Our aim is a band gap of 2.212 eV for In2Ge2O7 (C2/m), within 0.005 eV, by choosing the strain along [010] under uniaxial stress. We find the right setting through TPSS calculations done with VASP. The crystal structures were not relaxed with the same method. That step had already been done with PBEsol. Keep in mind that runs are possible at -2, -1, 0, +1 and +2 % and at no other settings.

The first run, at 0 %, gives 2.238 eV. The result exceeds the target, and we do not yet know which way to go. So we try -2 %, where the value is 2.278 eV. A linear estimate from the last two runs points to about +1.3 %. The nearest setting we can use is +1 %, and it gives 2.212 eV. So +1 % is the answer, with a value of 2.212 eV. We needed three runs to reach it.